### Dependence of the density of FeCo4Ni (P3m1) on biaxial strain in the (0001) plane

The question is at which biaxial strain in the (0001) plane the density of FeCo4Ni (P3m1) reaches 9.226 g/cm³, within 0.010 g/cm³. Calculations with PBEsol in GPAW answer it. Calculations are available only at -0.5, 0, +0.5 and +1 %, so the answer must be chosen from these settings.

In the first run, at 0 %, the value obtained is 9.163 g/cm³.

The value so far is too low. Since stretching a crystal usually lowers its density, the next run uses -0.5 %, which gives 9.229 g/cm³.

This agrees with the target of 9.226 g/cm³ within the tolerance, so the search ends after two runs.